Among 10 crystals that contain lead, I wanted to find one with a minimum direct gap of 0.55 eV, allowing 0.09 eV. Rather than calculating all of them, I computed the minimum direct gap with PBE in Quantum ESPRESSO 7.5 for one candidate after another.

To guide the search, I use the mean atomic mass, which is known for all candidates and given below.

\begin{tabular}{lr}
\hline
candidate & mean atomic mass (u) \\
\hline
Pb3TeSe2 (C2/c) & 151 \\
SnPbSeS (R3m) & 109 \\
BaTi2PbO6 (Amm2) & 54 \\
ZnCdPb4O6 (Cm) & 92 \\
MgPb2S3 (P-3m1) & 89 \\
PtPbCl6 (R-3m) & 77 \\
PbSbBrO2 (I4mm) & 88 \\
Al2PbO4 (Ama2) & 46 \\
NbPb2BiO6 (Amm2) & 81 \\
ZnPbTe2 (P3m1) & 132 \\
\hline
\end{tabular}

Earlier results for crystals that contain lead show that those with a higher mean atomic mass mostly have a smaller minimum direct gap. I use this to guide the choice of the next candidate. The search starts with NbPb2BiO6. Its minimum direct gap is 1.99 eV. The result is above the target. Moving to a higher mean atomic mass, I took ZnPbTe2, at 132 u, which gives 1.03 eV. This is too high, so I turned to a crystal with a higher mean atomic mass: Pb3TeSe2, whose mean atomic mass is 151 u. It gives 0.55 eV. I stop here, since this crystal meets the target of 0.55 eV.